At which pressure does the volume per atom of LaLuO3 (P3m1) come to 13.51 Å³, within 0.07 Å³? This was determined from PBE+D3(BJ) calculations performed in Quantum ESPRESSO. Runs are available at 0, 4, 8 and 16 GPa and at no other settings.

At 16 GPa, the initial run gave a value of 12.89 Å³.

The current result was too low, and given that pressure lowers the volume per atom, the appropriate next setting was 4 GPa. This run returned 13.86 Å³.

A straight line through the last two points reaches the target at about 8.3 GPa. The nearest available setting is 8 GPa, which gave 13.49 Å³.

With this value inside the tolerance, the search was concluded.